### Adjusting the pressure to obtain a chosen mean nearest-neighbour distance for CdSe (zinc blende)

The aim of this part is to find the pressure at which the mean nearest-neighbour distance of CdSe (zinc blende) reaches 2.59 Å, to within 0.01 Å, using PBE+D3 calculations in CP2K 2026.2. Only the settings 0, 1.5, 3 and 4.5 GPa were available for the runs.

The search begins at 3 GPa, where the result is 2.61 Å. Physics gives a clear hint here: pressure usually brings the atoms closer together. With the value too high, the next setting to try was 4.5 GPa, and it produced 2.59 Å. Since this result lies within the tolerance, the search was complete after two runs.